### Value of strain along [111] under uniaxial stress giving a required density for CsMgF3 (cubic perovskite)

Which strain along [111] under uniaxial stress gives CsMgF3 (cubic perovskite) a density of 4.904 g/cm³, within 0.008 g/cm³? This is determined with PBEsol in GPAW. The available settings are limited to -3, -1.5, 0, +1.5 and +3 %.

Starting at +1.5 % gives 4.823 g/cm³. The current value is too low. It is known that stretching a crystal usually lowers its density. The next setting is therefore 0 %, giving 4.866 g/cm³. By a straight line through the last two runs, the target lies near −1.3 %. At −1.5 %, the nearest available setting, the result is 4.908 g/cm³. The result is within the tolerance, and the search stops.